This page records a search for the biaxial strain in the (0001) plane that brings the mean nearest-neighbour distance of Mo4TeSe3S4 (P3m1) to 2.473 Å (tolerance 0.001 Å), using PBE+D3(BJ) in VASP. I have 0, +0.75, +1.5 and +2.25 % to choose from when setting up runs, and nothing in between.

At 0 % the result is 2.462 Å.

The result so far is too low. Since stretching a crystal usually moves its atoms apart, I moved to +1.5 %, which gives 2.473 Å.

This run meets the target. The answer is +1.5 %, giving 2.473 Å.